### Selecting among crystals of space group C2/m that contain oxygen by minimum direct gap

This section identifies which of 8 crystals of space group C2/m that contain oxygen reaches a minimum direct gap of 3.3 eV to within 0.1 eV. Each candidate is calculated in turn with PBEsol in the unnamed code. The volume per atom of each candidate is known from earlier calculations and is listed below.

```
candidate,volume per atom (Å³)
Ba2TaBiO6,15.5
NaAuO2,13.4
Ba2LaNbO6,15.8
AgRhS2O8,12.4
NaRhS2O8,12.2
LiMnO2,9.2
Nb2O5,13.9
Ga2O3,10.6
```

Among crystals of space group C2/m that contain oxygen, a larger volume per atom mostly goes with a larger minimum direct gap, according to earlier results. The search uses this trend.

For LiMnO2, the first candidate, the minimum direct gap comes out as 0.3 eV. Being below the target, the result calls for a larger volume per atom. The next candidate, Ba2LaNbO6 at 15.8 Å³, gives 3.3 eV. This crystal meets the target, and no further candidates are examined.